I want the biaxial strain in the (0001) plane at which WTeSe (P-6m2) has an in-plane stress of 1.518 GPa, to within 0.300 GPa. The runs are PBE+D3(BJ) calculations in the unnamed plane-wave code. I can only run the calculations at -1.5, -0.75, +0.75 and +1.5 %.

I start at +1.5 %, which gives 2.761 GPa. The last result is too high, and more stretching needs more tensile stress. I therefore chose -0.75 % as the next setting. Result: -1.560 GPa.

Taking the last two points as a straight line puts the target at roughly +0.85 %, so I go to +0.75 %, the nearest setting. It gives 1.407 GPa. The run at +0.75 % gives 1.407 GPa, which meets the target. I stop here after three runs.